Search for a wanted mean nearest-neighbour distance among crystals that contain lanthanum

This memo describes a search among 11 crystals that contain lanthanum for a crystal whose mean nearest-neighbour distance is 2.213 Å, within 0.040 Å. Each candidate is calculated in turn with PET-MAD-S 1.6 in UPET 0.3.1.

The following table gives the mean atomic mass of every candidate. These values are known beforehand.

```
candidate   structure  mean atomic mass (u)
CsLaS2           R-3m                 83.98
La3Si7           Cmmm                 61.33
LaSc2Ga3N6       P3m1                 43.50
KLaTi2O6        Fm-3m                 36.97
LaNbSe4         P-4m2                 91.28
KLaC2O6            Cm                 29.80
LaFeAsO        P4/nmm                 71.42
LaYNi2Se6      P4/mmm                 81.90
LaSnPb2        P4/mmm                168.00
La3AlC          Pm-3m                 91.14
LaHg2          P6/mmm                180.03
```

For crystals that contain lanthanum, earlier results indicate that the mean nearest-neighbour distance is mostly larger where the mean atomic mass is higher. The choice of candidates follows this trend.

The first candidate is La3AlC, and its mean nearest-neighbour distance comes out at 2.802 Å. The result is above the target. We therefore move to a crystal with a lower mean atomic mass, namely LaSc2Ga3N6 (43.50 u), which gives 2.211 Å. This is the crystal the search was looking for.